Using MACE-MPA-0 in MACE, we search for the biaxial strain in the (001) plane that gives HfNb3O8 (Pmmm) a mean nearest-neighbour distance of 2.075 Å, within 0.001 Å. Calculations were possible only at -0.8, 0, +0.8 and +1.6 %.

Starting with -0.8 %, we get 2.048 Å. The value so far is too low. Since stretching a crystal usually moves its atoms apart, the next setting should lie on the side that corrects this, so we try 0 %, which gives 2.060 Å.

The straight line through the last two points meets the target at roughly +1.00 %. At +0.8 %, the closest available setting, the result is 2.068 Å. Drawing a straight line through the last two results, we expect the target at about +1.50 %. The nearest setting we can use is +1.6 %. It gives 2.075 Å. With this result inside the tolerance, we can stop the search.